Adjustment of pressure to reach the required effective hole mass of AlCuI3Br (Cm)

Calculations with PBE+D3(BJ) in GPAW 26.7.0 were run to find the pressure that brought the effective hole mass of AlCuI3Br (Cm) to 0.851 mₑ within 0.006 mₑ. Runs were possible only at 0, 0.5, 1 and 1.5 GPa.

A first calculation at 1 GPa returned 0.811 mₑ. Too low. A further run at 0 GPa was made to establish the direction and returned 0.895 mₑ.

The last two runs, joined by a straight line, indicated about 0.52 GPa. At 0.5 GPa, the closest available, the result was 0.849 mₑ. That value lay within the tolerance, and the search was closed.